Finding the biaxial strain in the (100) plane that gives MnFe2Co (Cmmm) the wanted density of states near the Fermi level

To find at which biaxial strain in the (100) plane the density of states near the Fermi level of MnFe2Co (Cmmm) comes to 1.321 states/eV per atom, within 0.006 states/eV per atom, we ran calculations with rVV10 in VASP. The calculations were performed on crystal structures previously relaxed with PBEsol. The available settings are limited to 0, +1.5, +3 and +4.5 %, and no runs are possible between or beyond them.

A first run at +4.5 % gives 1.262 states/eV per atom. The starting setting sat at the edge of what is available, and the value it produced is too low. That leaves only settings on one side. Running +3 % next gives 1.272 states/eV per atom. The direction was right, but the step was not large enough. A run further on, at 0 %, gives 1.378 states/eV per atom. A straight line through the last two runs reaches the target at about +1.6 %. The nearest available setting is +1.5 %, which gives 1.317 states/eV per atom. With this result inside the tolerance, the search for 1.321 states/eV per atom is complete after four runs.